At what pressure does YTaO4 (P-4m2) have a volume per atom of 10.511 Å³, within 0.020 Å³? This is determined by calculation, using LDA in VASP. Calculations can only be run at the following settings: 0, 2.5, 5, 7.5 and 10 GPa.

At 2.5 GPa the result is 10.840 Å³. The value so far is too high. Since pressure lowers the volume per atom, the next setting is 5 GPa, on the side this indicates. It gives 10.719 Å³. Drawing a straight line through the two most recent results puts the target near 9.3 GPa. At 10 GPa, the closest available setting, the result is 10.499 Å³. This is within tolerance of the target, so the search ends after three runs.